Selecting from films that contain aluminium by ionisation energy

Which of 10 films that contain aluminium has an ionisation energy within 0.04 eV of 6.12 eV? Candidates are calculated one by one with HSE06@PBE in GPAW. The crystal structures were relaxed with LDA before these calculations.

Earlier calculations provide the band gap of all candidates. They are collected in the table below.

| candidate | crystal structure | film | band gap (eV) |
|---|---|---|---|
| Al2Ga2In2As5N(11-20) | – | 8 Å, N at the surface | 1.6 |
| GaAlN2(11-20) | P3m1 | 9.4 Å | 3.7 |
| Ga3AlAs4(010) | Cm | 6.0 Å | 1.5 |
| YAlO3(11-20) | P3m1 | 9.9 Å | 4.4 |
| Li3AlGa2O6(100) | C2/m | 8.6 Å | 3.9 |
| Al2AsP(11-20) | P3m1 | 7.8 Å | 2.5 |
| Ga3AlN4(010) | Cm | 6.3 Å | 3.4 |
| AlAgTe2(110) | I-42d | 11.0 Å | 2.1 |
| AlGa3O6(100) | – | 12 Å, Al at the surface | 4.6 |
| Al2GaP3(11-20) | P3m1 | 9.6 Å | 1.7 |

In earlier results for films that contain aluminium, the band gap and the ionisation energy mostly rise together: a larger band gap comes with a higher ionisation energy. This is used to select candidates.

Li3AlGa2O6(100) is calculated first and gives 6.50 eV.

To bring the value down, Ga3AlN4(010) is calculated next, with a smaller band gap of 3.4 eV. It yields 6.66 eV.

For Ga3AlN4(010), the result departs from the rule of thumb and moves away from the target. Factors besides band gap play a role here. The search proceeds. Since the value is above the target, a crystal with a smaller band gap is chosen next. This is Al2AsP(11-20) (2.5 eV), which gives 6.09 eV.

The result matches the target of 6.12 eV within the tolerance, so this crystal is the one sought.